Looking through carbon-doped crystals that contain nitrogen for a given substitution energy

Among 14 carbon-doped crystals that contain nitrogen, I searched for one with a substitution energy of 4.7 eV, within 0.1 eV. The calculations used PBEsol in Quantum ESPRESSO 7.5, one candidate per run.

The change in volume per atom of every candidate is already known from earlier calculations. I have listed them below.

```
candidate  crystal structure                     defect  change in volume (%)
Ti2AlN              P6_3/mmc  C-doped, cell of 32 atoms                 0.670
Y2Sc3N5                 Immm  C-doped, cell of 30 atoms                 0.789
Zr5HfN6                 Pmmm  C-doped, cell of 24 atoms                 0.688
ZrHfTiN3                Imm2  C-doped, cell of 30 atoms                 0.527
Ca3BN3                P4/mmm  C-doped, cell of 28 atoms                −0.034
W2MoN3                 P-6m2  C-doped, cell of 24 atoms                 0.139
GaIn3N4                 P3m1  C-doped, cell of 32 atoms                 0.396
Sc3AlN4                 Cmmm  C-doped, cell of 32 atoms                 0.706
ZrHfN2                  Pmma  C-doped, cell of 32 atoms                 0.494
Ba3NaN              P6_3/mmc  C-doped, cell of 30 atoms                 0.769
Al2GaN3               I4/mmm  C-doped, cell of 30 atoms                 0.945
AlGaAsN                 P3m1  C-doped, cell of 36 atoms                −0.298
BN                  wurtzite  C-doped, cell of 36 atoms                 0.788
AlN                rock salt  C-doped, cell of 32 atoms                 1.062
```

The choice was guided by earlier results for carbon-doped crystals that contain nitrogen. In those, a larger change in volume per atom mostly came with a higher substitution energy.

I started with C-doped Zr5HfN6, which gives 1.8 eV. Too low, so I picked C-doped AlN, whose change in volume per atom is larger at 1.062 %. Its result is 4.6 eV. So this is the crystal that meets 4.7 eV.